Screening crystals of three elements by minimum direct gap

Among 11 crystals of three elements, we look for one with a minimum direct gap of 2.220 eV, to within 0.090 eV. Each candidate is calculated in turn, with PBEsol+D3(BJ) in GPAW 26.7.0. The geometries come from an earlier relaxation with PBEsol. We start from the known mean atomic mass of each candidate:

```
candidate,mean atomic mass (u)
AlGaO3 (R-3c),28.9
K4SeS (R-3m),44.6
Li4BrCl3 (C2/m),26.8
InAlSb2 (P3m1),96.3
AlBiO4 (P3_221),50.0
Li2PbO3 (Cmc2_1),44.8
LiHS (Pmc2_1),13.3
CaTeO4 (I4_1/a),38.6
ZnSiS3 (Cc),37.9
ZnGa2S4 (I-4),47.6
Na4HgP2 (R-3m),50.6
```

The choice is guided by earlier results for crystals of three elements, in which those with a higher mean atomic mass mostly have a smaller minimum direct gap.

First up is Li2PbO3, with a minimum direct gap of 1.130 eV. Since the result is below the target, we pick AlGaO3, with a lower mean atomic mass of 28.9 u. Result: 3.028 eV. Going by a straight line through the last two points, a mean atomic mass of about 35.7 u should hit the target. The nearest candidate left is ZnSiS3 (37.9 u), giving 2.466 eV. A straight line through the last two results puts the target at a mean atomic mass of about 41.8 u. Of those left, K4SeS comes nearest (44.6 u), and it gives 2.223 eV. At 2.223 eV, K4SeS reaches the target. The search needed four runs.